**Search among crystals of space group I-42d for a target band gap**

This search looked among 16 crystals of space group I-42d for one with a band gap of 1.591 eV, within 0.100 eV. Candidates were calculated one after another using PBEsol in GPAW. Before the search, the formation energy of each candidate was already known from earlier calculations:

| candidate | formation energy (eV/atom) |
|---|---|
| CuInS2 | −0.5244 |
| GaAgTe2 | −0.2353 |
| TlCuSe2 | −0.2153 |
| SiS2 | −0.6611 |
| Mg2SnO4 | −2.1742 |
| ScAgS2 | −1.1163 |
| Be2SeS | −0.9512 |
| GeSnP2 | 0.1274 |
| SrSiAs2 | −0.6058 |
| NaGaTe2 | −0.5400 |
| ZnGeP2 | −0.2137 |
| SnO2 | −1.3402 |
| GeS2 | −0.3467 |
| Mg2GeO4 | −2.3181 |
| ZnP2C | 0.5733 |
| ZnGeSb2 | 0.0205 |

In earlier results for crystals of space group I-42d, those with a higher formation energy mostly had a smaller band gap, and this trend guided the search.

1. The search began with GaAgTe2, whose band gap came out as 0.281 eV.
2. This was too low, so a crystal with a lower formation energy came next: ScAgS2, with a formation energy of −1.1163 eV/atom. It gave 1.610 eV.

With 1.610 eV, ScAgS2 came within the tolerance, and the search stopped after two runs.